## Finding a target density in crystals of space group I4/mmm

The task is to find, among 10 crystals of space group I4/mmm, a crystal with a density of 6.276 g/cm³, give or take 0.300 g/cm³. We compute the candidates one by one with PET-OMat-S in UPET 0.3.1.

The table lists the known mean atomic mass of every candidate.

| candidate | mean atomic mass (u) |
|---|---|
| CaRh2P2 | 61.6 |
| TiMn2Ga5 | 63.3 |
| Mn2Fe2Co10NiPd | 61.0 |
| ScRe5Sn2C2 | 123.7 |
| ScNi2Si2 | 43.7 |
| Ca2ZnAs2 | 59.1 |
| Nb2Cu3 | 75.3 |
| HfTa2C3 | 96.1 |
| AuPd3 | 129.1 |
| Hf2TiN3 | 74.5 |

Earlier results for crystals of space group I4/mmm show that a higher mean atomic mass mostly goes with a higher density. This guides the choice.

We calculate ScRe5Sn2C2 first and get 13.856 g/cm³. Since the result is too high, the next candidate has a lower mean atomic mass: TiMn2Ga5, at 63.3 u, giving 7.177 g/cm³. A line through the last two points suggests a mean atomic mass of roughly 55.2 u. Among those left, Ca2ZnAs2 is closest at 59.1 u and gives 3.440 g/cm³. The value is below the target. We move to a higher mean atomic mass and try CaRh2P2 (61.6 u), which gives 6.453 g/cm³. This is the crystal we wanted. We stop here.